This entry seeks the strain along [100] under uniaxial stress at which TiFe2O5 (Cmcm) has a transverse strain of -0.563 %. A deviation of 0.100 % is accepted. The runs use PET-OMat-S in UPET. Runs are available only at the following settings: -3, -1.5, +1.5 and +3 %.

Starting at +3 % gives a value of -1.126 %. The value so far is too low. It is known that a crystal that is stretched in one direction usually shrinks across it. The next setting is chosen on the side this points to. That setting is -1.5 %. It gives 0.603 %. A straight line through the last two runs reaches the target at about +1.5 %. The nearest available setting is +1.5 %. It gives -0.605 %. The result matches the target of -0.563 % within the tolerance. The search stops after three runs.